For Li2S (antifluorite), the aim is a minimum direct gap of 3.934 eV, within 0.020 eV. The question is what biaxial strain in the (111) plane gets there, and PBEsol calculations in Quantum ESPRESSO answer it. Runs are possible at -2.4, -1.2, 0, +1.2 and +2.4 %, and at no other settings.

At 0 %, the starting point, the result is 4.212 eV. With the value too high and no direction yet known, the next calculation goes to +2.4 %. It returns 3.923 eV. That meets the target within the tolerance, so no further runs are needed.